**Screening crystals that contain bismuth for a target maximum zone-centre phonon frequency without LO shift**

Using PET-OMat-S in UPET 0.3.1, we look for a crystal with a maximum zone-centre phonon frequency without LO shift of 115.0 cm⁻¹, within 9.0 cm⁻¹, among 8 crystals that contain bismuth. The candidates are calculated one by one.

We start from the mean nearest-neighbour distance of each candidate, which earlier calculations provide. The values are collected below.

| candidate | mean nearest-neighbour distance (Å) |
|---|---|
| LiBeBi (P4/nmm) | 2.708 |
| Mn3GaFe3Bi (P-6m2) | 2.546 |
| AlGaBiSb (P3m1) | 2.728 |
| NaBiSe2 (P4/mmm) | 2.903 |
| NaBiSeS (R3m) | 2.912 |
| GaIn2BBi4 (P3m1) | 2.719 |
| Na2NdBiSb (P4/nmm) | 3.031 |
| YbBiSb (Amm2) | 3.181 |

To choose the next candidate, we use a trend seen in earlier results for crystals that contain bismuth: those with a larger mean nearest-neighbour distance mostly have a lower maximum zone-centre phonon frequency without LO shift.

First we calculate Mn3GaFe3Bi and obtain 253.9 cm⁻¹.

We need a lower result, which points to a larger mean nearest-neighbour distance. GaIn2BBi4, with 2.719 Å, gives 417.8 cm⁻¹.

The result for GaIn2BBi4 moved away from the target, against the rule of thumb. So the mean nearest-neighbour distance is not all that counts. We continue the search. We need a lower result, which points to a larger mean nearest-neighbour distance. YbBiSb, with 3.181 Å, gives 118.3 cm⁻¹.

That meets the target of 115.0 cm⁻¹ within the tolerance, so this is the crystal we wanted.